The question here is which of the 12 crystals that contain molybdenum comes to a formation energy of −0.24 eV/atom, to within 0.04 eV/atom. Calculations are done one candidate at a time, with LDA in SIESTA.

For each candidate, the mean nearest-neighbour distance is already known from earlier calculations and is given here.

```json
[
  {"candidate": "Ti3V2MoN6 (Pmm2)", "mean nearest-neighbour distance (Å)": 2.053},
  {"candidate": "TiAlMoC (P-3m1)", "mean nearest-neighbour distance (Å)": 2.252},
  {"candidate": "ZrHfW2Mo2 (Imm2)", "mean nearest-neighbour distance (Å)": 2.794},
  {"candidate": "WMoSe2S2 (P3m1)", "mean nearest-neighbour distance (Å)": 2.440},
  {"candidate": "TiMoSe3S (P3m1)", "mean nearest-neighbour distance (Å)": 2.490},
  {"candidate": "Mo3SnTe7Se (P3m1)", "mean nearest-neighbour distance (Å)": 2.790},
  {"candidate": "ReMo3Se8 (Pmm2)", "mean nearest-neighbour distance (Å)": 2.514},
  {"candidate": "PtMoTe2Se2 (P-6m2)", "mean nearest-neighbour distance (Å)": 2.641},
  {"candidate": "W2MoSi6 (I4/mmm)", "mean nearest-neighbour distance (Å)": 2.581},
  {"candidate": "MoSeO6 (P4/mmm)", "mean nearest-neighbour distance (Å)": 1.877},
  {"candidate": "TiMoTe4 (P2_1/m)", "mean nearest-neighbour distance (Å)": 2.720},
  {"candidate": "CoNiMo2Si2 (R-3m)", "mean nearest-neighbour distance (Å)": 2.361}
]
```

For crystals that contain molybdenum, earlier results link a larger mean nearest-neighbour distance to a higher formation energy in most cases, so candidates were chosen with this in mind.

A first calculation for TiAlMoC returns −0.54 eV/atom. The value is below the target, so WMoSe2S2 is chosen for its larger mean nearest-neighbour distance of 2.440 Å. Its result is −0.87 eV/atom. The result for WMoSe2S2 moved away from the target, against the rule of thumb, so mean nearest-neighbour distance does not decide the matter on its own. The search continues. To bring the value up, a candidate with a larger mean nearest-neighbour distance is needed. Mo3SnTe7Se, whose mean nearest-neighbour distance is 2.790 Å, gives −0.22 eV/atom. As this is close enough to the target of −0.24 eV/atom, no further crystals were examined.